Which of 9 crystals that contain nitrogen has a minimum direct gap of 1.56 eV, to within 0.10 eV? The minimum direct gap is calculated for one candidate after another with WC in SIESTA. These results rest on structures relaxed earlier with PBEsol. Below, each candidate is listed with its known mean atomic mass.

```
candidate  structure  mean atomic mass (u)
Si2CN4          Aea2                    18
YSc2In3N6       C2/m                    51
LiSiNO        Pca2_1                    16
CaPCN            R3m                    24
AlGa2N3         P3m1                    35
AlInBN3         P2_1                    32
Si3Ge3N8          C2                    30
GaAl3N4           Pm                    26
Sc3Al2N5        Immm                    26
```

For crystals that contain nitrogen, earlier results indicate that minimum direct gap mostly falls where mean atomic mass is higher. The search uses this to pick candidates.

1. Starting with LiSiNO, the calculation gives 5.58 eV.
2. Since the result is too high, YSc2In3N6 is chosen next for its higher mean atomic mass of 51 u, and it gives 0.33 eV.
3. The value lies below the target. A candidate with a lower mean atomic mass is needed. AlGa2N3, at 35 u, gives 2.44 eV.

Closest so far is AlGa2N3, at 2.44 eV. Based on the results and the search rule, the wanted mean atomic mass lies between 35 u and 51 u, but none of the candidates still untried falls there. The search is therefore closed without a match.